We searched for the biaxial strain in the (001) plane that brings the density of FeCu3 (P4/mmm) to 8.930 g/cm³ within 0.010 g/cm³, using PBEsol in the unnamed code. The possible settings are -1.2, 0, +1.2 and +2.4 %, and no others.

At +1.2 %, the starting value is 8.859 g/cm³.

So far the result is too low, and stretching a crystal usually lowers its density. The search therefore moves to 0 %, with 8.924 g/cm³.

That matches 8.930 g/cm³ within tolerance, so the search stops here, after two runs.